The question is which of 10 crystals that contain aluminium has a formation energy of -1.2351 eV/atom, within 0.1000 eV/atom. We calculate the formation energy with MACE-MPA-0 in MACE 0.3.16, one candidate at a time.

So before starting, here is the volume per atom of each candidate, as found in earlier calculations.

```
candidate     structure  volume per atom (Å³)
LaLu2AlO6        Pmn2_1                 13.33
Al2Ni2CuAg5          Pm                 15.58
SrLaAlO4           I4mm                 12.89
AlPd3        Cu3Au type                 15.05
CaAl2SiPb          P3m1                 24.29
Sc3Al2GaN6         C2/m                 10.43
Ba3Al2Si2          Immm                 31.34
Al2Ga3InN6        P-4m2                 11.95
NbAlPb2O6        P4/mmm                 12.81
Al2Ni7Sn2         P-6m2                 13.63
```

The choice is guided by earlier results for crystals that contain aluminium, in which a larger volume per atom mostly came with a higher formation energy.

Let's begin with Al2Ni2CuAg5. Its formation energy is 0.1190 eV/atom. We're over the target, so the next candidate should have a smaller volume per atom. Sc3Al2GaN6 has 10.43 Å³, and it comes out at -1.2613 eV/atom. That meets the target of -1.2351 eV/atom within the tolerance, so this crystal is the answer. The search took two runs.